Finding a target heat capacity at 300 K among crystals with the antifluorite structure

The question was which of 11 crystals with the antifluorite structure had a heat capacity at 300 K of 22.2 J/(K·mol of atoms), within 0.1 J/(K·mol of atoms). We calculated the heat capacity at 300 K one candidate at a time, with PBEsol in VASP 6.6.1. The mean nearest-neighbour distance of every candidate was already known from earlier calculations. Here they are.

| candidate | mean nearest-neighbour distance (Å) |
|---|---|
| Mg2Si | 2.74 |
| Li2S | 2.45 |
| Ir2P | 2.40 |
| Li2Te | 2.79 |
| Rb2O | 2.90 |
| Ru2P | 2.38 |
| Rb2S | 3.32 |
| Na2S | 2.82 |
| K2O | 2.75 |
| Li2Se | 2.58 |
| K2S | 3.18 |

Among crystals with the antifluorite structure, a larger mean nearest-neighbour distance had mostly gone with a higher heat capacity at 300 K in earlier results. We used this to choose.

The search began with Rb2S, which gave 25.3 J/(K·mol of atoms).

Too high. The next candidate needed a smaller mean nearest-neighbour distance. Li2Se had 2.58 Å and gave 22.2 J/(K·mol of atoms).

That result lay within the tolerance. This was the crystal looked for, found after two runs.